At which pressure does the lattice parameter a of Co3NiSi8 (Pm-3m) reach 5.2189 Å, within 0.0060 Å? I answer this with PBEsol calculations in Quantum ESPRESSO 7.5. My calculations cover 0, 4, 8, 12 and 16 GPa and nothing else.

My first run is at 0 GPa and yields 5.3213 Å.
The value so far is too high. Since pressure usually shortens the lattice parameters, I moved to 4 GPa, which gave 5.2847 Å.
Drawing a straight line through the last two results, I expect the target at about 11.2 GPa. At 12 GPa, the nearest setting, I get 5.2218 Å.
That is close enough to the target of 5.2189 Å, and the search ends here.